Problem: which of the 13 crystals of space group P4/mmm has a Debye temperature of 459.87 K, to within 20.00 K? The Debye temperature is calculated with PET-OMat-S in UPET, one candidate at a time. The candidates and their mean nearest-neighbour distances, as found in earlier calculations, are given in the table.

| candidate | mean nearest-neighbour distance (Å) |
|---|---|
| Sr2TiNbO6 | 2.1509 |
| HfWO4 | 2.1932 |
| ZrTi3Nb2N6 | 2.1294 |
| SnPbTeS | 3.1066 |
| AlCu2Mo | 2.5712 |
| TiAl5AgMo | 2.7605 |
| HfTiC2 | 2.2470 |
| NiAg2Ru | 2.6868 |
| AlCu2W | 2.5726 |
| LaCrSO2 | 2.2515 |
| HfCrN2 | 2.1819 |
| ReMoO6 | 1.8923 |
| La2AlCoO6 | 2.0582 |

Earlier results for crystals of space group P4/mmm show that those with a larger mean nearest-neighbour distance mostly have a lower Debye temperature. This guides the choice.

First, SnPbTeS: 193.35 K. The value is too low. Moving to a smaller mean nearest-neighbour distance, AlCu2Mo (2.5712 Å) gives 429.93 K. Below target, so the next candidate has a smaller mean nearest-neighbour distance. This is LaCrSO2, at 2.2515 Å, giving 468.37 K. This is the crystal we were looking for, so the search ends here.